For AlCuCl4 (P2/m), the strain along [100] under uniaxial stress that gives a volume per atom of 21.163 Å³, within 0.050 Å³, is sought here with PBE+D3(BJ) in GPAW 26.7.0. The accessible settings are limited to -2.4, -1.2, 0, +1.2 and +2.4 %, and no intermediate values can be run.

The first run, at 0 %, gives 20.685 Å³. Because stretching a crystal usually gives it more volume, a value that is too low indicates which side to search next. The choice is +2.4 %, giving 21.153 Å³. This meets the target of 21.163 Å³ within the tolerance, and no further runs are needed after two runs.